I looked among 13 crystals of space group Pm for a longitudinal speed of sound of 4.49 km/s, within 0.10 km/s. The longitudinal speed of sound was calculated for one candidate after another, with PET-OMat-S in UPET 0.3.1.

For all candidates, the mean atomic mass was known beforehand. It is listed here.

| candidate | mean atomic mass (u) |
|---|---|
| ZnSn5Se5S | 90 |
| MgZn3Te2SeS | 73 |
| Ti2PdPtGe4 | 86 |
| ZrTi6PtSi8 | 50 |
| VPd3Pt2Si3 | 94 |
| HfTi7Si7Ge | 49 |
| Zn5HgS6 | 60 |
| Fe2Ni3Pd3 | 76 |
| AlGa5As5N | 64 |
| Ni4PdPt3Si8 | 72 |
| Sc3AlGa4As8 | 65 |
| Ni3PtSi4 | 60 |
| Pd3Pt3Si2Ge | 115 |

I relied on a trend seen in earlier results for crystals of space group Pm: where the mean atomic mass is higher, the longitudinal speed of sound mostly falls.

The first candidate is Ni3PtSi4, and its longitudinal speed of sound comes out as 5.76 km/s. Too high, so I looked for a higher mean atomic mass and took Ti2PdPtGe4 (86 u). The result is 4.40 km/s. This is the crystal sought, with a value that matches 4.49 km/s within the tolerance.